Which of 10 crystals of space group R3m has a product of resistivity and mean free path of 10.3 ×10⁻¹⁶ Ω m², within 0.2 ×10⁻¹⁶ Ω m²? The product of resistivity and mean free path is computed one candidate at a time with r2SCAN in the unnamed plane-wave code.

The volume per atom of every candidate is already known from previous calculations:

```
candidate	volume per atom (Å³)
ZrTaCN	11.7
HfTiC	14.7
TiTaCN	10.4
Hf2CO	15.3
TiTaC	13.5
TiWMoC2	11.6
HfNbC	15.2
TiNbCN	10.4
Ti2SiN	12.2
TiVCN	9.3
```

Among crystals of space group R3m, those with a larger volume per atom have mostly had a larger product of resistivity and mean free path in earlier results. That guides which candidate to try.

1. Hf2CO goes first and gives a product of resistivity and mean free path of 24.4 ×10⁻¹⁶ Ω m².
2. Since the value is too high, the next candidate is TiVCN, whose volume per atom is smaller (9.3 Å³). Result: 9.5 ×10⁻¹⁶ Ω m².
3. As the value fell short of the target, TiTaCN, whose volume per atom is larger at 10.4 Å³, was calculated next and gave 8.4 ×10⁻¹⁶ Ω m².
4. The result of TiTaCN moved away from the target, so the volume per atom is only part of the picture. As the value fell short of the target, TiWMoC2, whose volume per atom is larger at 11.6 Å³, was calculated next and gave 10.4 ×10⁻¹⁶ Ω m².

So this one matches 10.3 ×10⁻¹⁶ Ω m², and the search ends here.